### Tuning the lattice parameter c of KNaTa2O6 (Amm2) through the pressure

The task is to find the pressure at which KNaTa2O6 (Amm2) has a lattice parameter c of 5.5692 Å, to within 0.0050 Å, using calculations with PET-OMat-S in UPET 0.3.1. The set of possible settings is fixed: runs can be made at 0, 2.5, 5, 7.5 and 10 GPa, but not at any other value.

As a starting point we take 0 GPa, and the result is 5.6648 Å. Our current result is too high, and we know that pressure usually shortens the lattice parameters. This tells us which side of the range to search, and the next run, with 2.5 GPa, gives 5.6373 Å.

Since the last step helped but fell short, we take a further step to 5 GPa. The result is 5.6143 Å. The linear estimate based on the last two runs is about 9.9 GPa. Since 10 GPa is the nearest setting we have, we run there and find 5.5721 Å. This lies within the tolerance of the target, so the search ends here.

The runs discussed so far are summarised below, in the sequence in which they were performed.

| pressure (GPa) | c (Å) |
|---|---|
| 0 | 5.6648 |
| 2.5 | 5.6373 |
| 5 | 5.6143 |
| 10 | 5.5721 |